Goal: the share of Ca replaced by Pb where CaF2 (fluorite)'s Debye temperature comes to 220 K, within 10 K. Calculations are done with PBEsol in VASP. We can run the calculation at 0, 25, 50, 75 and 100 % only.

The first run is at 50 %. It gives 309 K. The result is too high. To find which way to go, the next run is at 75 %. It gives 262 K.

A linear estimate from the last two runs gives about 97 %. The closest setting we can use is 100 %. The result is 226 K. The result is close enough to 220 K. The search ends after three runs.